For Ba2SrTi3O9 (Cmmm), the biaxial strain in the (001) plane giving a strain normal to the plane of 1.5 % within 0.3 % is sought through rigid-ion Morse calculations in LAMMPS 22 Jul 2025. We considered exclusively the values -3, -1.5, +1.5 and +3 %.

Initially, at -3 %, the value is 3.7 %.

Physical reasoning sets the next step: a crystal that is stretched in a plane usually gets thinner across it. As the value is too high, the search continues at +1.5 % and obtains -1.6 %.

Next comes -1.5 %, the setting closest to the linear estimate of about -1.1 %. It gives 1.7 %.

This meets the target: at -1.5 %, the value is 1.7 %, after three runs.